Runs with HSE06+D3(BJ) in the unnamed plane-wave code are used to determine the pressure at which H4C9N2O (C2/m) has a minimum optical phonon frequency of 54.16 cm⁻¹, within 0.90 cm⁻¹. The settings open to calculation are limited to 0, 1, 2 and 4 GPa.

Starting at 0 GPa, the result is 46.87 cm⁻¹. With the first result too low at an end of the range, only one side of the settings was left to try. Setting 1 GPa came next and yielded 54.65 cm⁻¹. This lies within the tolerance, so the search ends here.